The question considered here is which of 10 crystals of two elements has a cohesive energy of 3.54 eV/atom, within 0.10 eV/atom. The cohesive energy is calculated for one candidate at a time with r2SCAN in VASP. These calculations start from structures that had been relaxed with r2SCAN+D3(BJ). Known in advance for all candidates is the mean atomic mass, as listed here:

| candidate | structure | mean atomic mass (u) |
|---|---|---|
| InS | R3m | 73 |
| CO2 | rutile | 15 |
| SO2 | Aea2 | 21 |
| CS2 | rutile | 25 |
| SiS2 | P4_2/nmc | 31 |
| SiO2 | CdI2 type | 20 |
| SiS2 | CdI2 type | 31 |
| InSe | R3m | 97 |
| GeS2 | P4_2/nmc | 46 |
| SiSe2 | CdI2 type | 62 |

The choice follows a trend seen in earlier results for crystals of two elements, in which a higher mean atomic mass mostly goes with a lower cohesive energy.

Starting with CS2, one obtains a cohesive energy of 4.21 eV/atom. Since the value is too high, GeS2 is calculated next, its mean atomic mass (46 u) being higher. The result is 3.61 eV/atom. The search thus ends with this crystal, whose value matches the target of 3.54 eV/atom within the tolerance.